# Setting the thickness of a film with (10-10) faces to obtain a given surface energy for VAlC2 (P6_3mc)

We ask at which thickness of a film with (10-10) faces the surface energy of VAlC2 (P6_3mc) reaches 1.654 J/m² within 0.010 J/m², and answer this with PBEsol calculations in GPAW 26.7.0. We compute this quantity only at 5.7, 8.6, 11.4 and 14.3 Å.

A first calculation at 11.4 Å gives 1.902 J/m². This lies above the target, and one point cannot show how the value changes, so a second run follows at 14.3 Å. It gives 1.922 J/m².

Going to the other side, to 5.7 Å, gives 1.658 J/m², as the previous step moved the wrong way. This run satisfies the tolerance and completes the search.